Sought: the share of Si replaced by Ge that brings the density of Si (Ia-3) to 5.2 g/cm³, within 0.1 g/cm³. Each run uses PBE in the unnamed plane-wave code. Runs are restricted to 0, 37.5, 50, 87.5 and 100 %, and the search is confined to these settings.

The first run, at 0 %, gives 2.5 g/cm³.

The first run used the setting at one end of the range, and its result was too low. Only settings on one side remain, so the next run used 50 %, which gave 4.2 g/cm³.

By a straight line through the last two runs, the target lies at about 79 %. Taking the nearest setting, 87.5 %, the result is 5.2 g/cm³.

That result is within the tolerance, and the search stops after three runs.